We want to find, among 12 crystals of three elements, one with a formation energy of -2.587 eV/atom, give or take 0.100 eV/atom. Candidates are calculated one after another with PBE in CP2K 2026.2.

From previous calculations, the mean nearest-neighbour distance of each candidate is as follows.

```
candidate	structure	mean nearest-neighbour distance (Å)
SnSiO4	P321	1.762
InCuO2	R-3m	1.954
TiNbO4	Cm	1.918
Hf3TiO8	Pmm2	1.990
TiNbGe2	Cmmm	2.632
AlCo2Si2	P-3m1	2.293
TiAlC2	P4/mmm	2.149
LaScO3	C2/m	2.169
HfTiN2	P-3m1	2.220
ZrTi3Si4	Pm	2.519
Hg3Te2S	I-4m2	2.769
ZnAlIn	P4mm	2.725
```

Among crystals of three elements, a larger mean nearest-neighbour distance has mostly gone with a higher formation energy in earlier results. We use this to choose the next candidate.

We start with LaScO3, which gives -3.325 eV/atom.

Since the value is too low, a crystal with a larger mean nearest-neighbour distance comes next. That is AlCo2Si2, at 2.293 Å, and it yields -0.480 eV/atom.

The last two results, taken on a straight line, reach the target at a mean nearest-neighbour distance of approximately 2.201 Å. The candidate closest to this value is HfTiN2 (2.220 Å), for which the result is -1.504 eV/atom.

Outcome: no match. The mean nearest-neighbour distance being sought should lie between 2.169 Å and 2.220 Å, judging by the results and the rule behind the search, yet no untried candidate has a mean nearest-neighbour distance in that interval. The best we managed was -3.325 eV/atom, for LaScO3.